**The density of Cd3Hg2Te3Se2 (R3m) as the biaxial strain in the (001) plane is varied**

At which biaxial strain in the (001) plane does the density of Cd3Hg2Te3Se2 (R3m) come to 6.05 g/cm³, within 0.01 g/cm³? We answered this with MACE-MPA-0 calculations in MACE. Only -0.8, 0, +0.8 and +1.6 % are available as settings for the runs.

We started at 0 %. This gives 6.17 g/cm³.
The current result is too high. Because stretching a crystal usually lowers its density, the search moved to +0.8 %, which gave 6.11 g/cm³.
The linear estimate is +1.60 %. The nearest setting we can use is +1.6 %. It gives 6.05 g/cm³.
This meets the target within the tolerance. The search required three runs.